Among 12 crystals that contain indium, we look for an effective electron mass of 0.15 mₑ, with a tolerance of 0.02 mₑ. The effective electron mass is calculated with PBE in GPAW, one crystal after another. The table below lists the minimum direct gap of each candidate, taken from earlier calculations.

```
candidate	minimum direct gap (eV)
YSc2InN4 (I-4m2)	0.82
Al2Ga2InAs5 (Imm2)	0.45
Al3InO6 (Pm)	1.91
YAl2InN4 (P-42m)	1.79
Hf2In2O7 (C2/m)	2.61
TaInO4 (P2/c)	3.71
ScInCdO4 (Imma)	1.95
Sc3InO6 (R3)	3.86
Al3GaIn2As6 (Cm)	0.51
In2SeS (Pmn2_1)	1.49
ScIn2N3 (P-3m1)	1.06
YInSi2O7 (C2)	3.51
```

In earlier results for crystals that contain indium, a larger minimum direct gap usually came with a larger effective electron mass. The search makes use of this. For Al2Ga2InAs5, the first candidate, the effective electron mass is 0.04 mₑ. This is too low, so we go to a crystal with a larger minimum direct gap: ScIn2N3, whose minimum direct gap is 1.06 eV. It gives 0.15 mₑ. This is the crystal we were after, which ends the search after two runs.